Objective: find the biaxial strain in the (001) plane at which the minimum direct gap of GaP (zinc blende) reaches 2.34 eV within 0.02 eV. Each run is an r2SCAN calculation in VASP 6.6.1. Runs are available only at the following settings: -1.6, -0.8, 0, +0.8 and +1.6 %.

The initial calculation at +1.6 % yields 2.06 eV. The first run used a setting at one end of the available range and gave a value below the target. Only settings on one side remain. The next run uses 0 % and gives 2.34 eV. This meets the target within the tolerance, which concludes the search.